## Search for a wanted density among crystals of space group P-6m2 that contain tin

The goal is a density of 7.314 g/cm³, within 0.200 g/cm³, and the candidates are 12 crystals of space group P-6m2 that contain tin. Calculations with r2SCAN in GPAW 26.7.0 are done for one candidate at a time. The known mean atomic mass of all candidates is listed below.

```
candidate	mean atomic mass (u)
CuAg2Sn	99.50
Li2CdSn	61.25
GeSn	95.67
Na2SnPbO4	54.49
Cs2SnPCl	90.19
InAgSn2	115.03
In2CdSnO6	55.68
Si5Sn	43.19
InAuSn2	137.30
NiCu2Sn	76.12
ZnIn2SnO6	50.97
Sc2CdSnO6	41.70
```

Since earlier results for crystals of space group P-6m2 that contain tin mostly pair a higher mean atomic mass with a higher density, the mean atomic mass of each candidate serves as a guide to its density.

A first calculation for Si5Sn gives a density of 3.209 g/cm³. This is too low, so the next candidate has a higher mean atomic mass: InAgSn2, whose mean atomic mass is 115.03 u. It gives 7.378 g/cm³. With this result, the search for a crystal near 7.314 g/cm³ is complete.